### Which biaxial strain in the (001) plane sets the volume per atom of KSrHfBiO6 (F-43m) to a given value

Target: volume per atom of KSrHfBiO6 (F-43m) equal to 14.571 Å³ within 0.030 Å³, varying biaxial strain in the (001) plane. Method PBEsol, code VASP 6.6.1. The setting can only take the values 0, +0.75, +1.5 and +2.25 %.

The initial calculation at 0 % gives 14.056 Å³. The value so far is too low. Since stretching a crystal usually gives it more volume, the next setting to try is +0.75 %, which gives 14.226 Å³. A straight-line estimate through the last two runs gives about +2.27 %. Running the nearest setting, +2.25 %, yields 14.572 Å³. Within tolerance. The answer is +2.25 %, with 14.572 Å³ (three runs in total).